Among 8 crystals of the NiAs type, we seek a crystal whose c-axis Drude plasma energy equals 5.3 eV to within 0.1 eV. Candidates are calculated one after the other with PBEsol, using the unnamed plane-wave code. Earlier calculations provide the Fermi velocity for all candidates. These values are collected below.

```json
[
  {"candidate": "NiSn", "mean Fermi velocity (×10⁵ m/s)": 6.93},
  {"candidate": "ZrAs", "mean Fermi velocity (×10⁵ m/s)": 4.20},
  {"candidate": "HfS", "mean Fermi velocity (×10⁵ m/s)": 5.06},
  {"candidate": "ZrS", "mean Fermi velocity (×10⁵ m/s)": 3.83},
  {"candidate": "NbPt", "mean Fermi velocity (×10⁵ m/s)": 3.45},
  {"candidate": "PtGe", "mean Fermi velocity (×10⁵ m/s)": 7.83},
  {"candidate": "TiS", "mean Fermi velocity (×10⁵ m/s)": 2.77},
  {"candidate": "CuS", "mean Fermi velocity (×10⁵ m/s)": 4.71}
]
```

Earlier results for crystals of the NiAs type show that those with a higher Fermi velocity mostly have a higher c-axis Drude plasma energy. This guides the choice of the next candidate. Starting with PtGe, one obtains 6.5 eV. The result exceeds the target. The next candidate is therefore NiSn, whose Fermi velocity is lower at 6.93 ×10⁵ m/s. Its result is 5.3 eV. The crystal thus meets the target of 5.3 eV, and no further candidate is examined.